The question for ZnCdO2 (Cm) is at which biaxial strain in the (001) plane its mean nearest-neighbour distance reaches 2.0461 Å, within 0.0008 Å. We are answering it with PET-OMat-S+D3(BJ) calculations in UPET 0.3.1. Runs are only possible at -3, -2, -1 and 0 %.

First up is the run at 0 %, which gives 2.0558 Å.
Our current value is too high, and stretching a crystal usually moves its atoms apart. That tells us which side to search, so the next setting was −1 %, giving 2.0509 Å.
Following a straight line through the last two runs, the target should be near −2.0 %. At −2 %, the nearest setting available, we get 2.0457 Å.
That is within the tolerance, so the search ends here after three runs.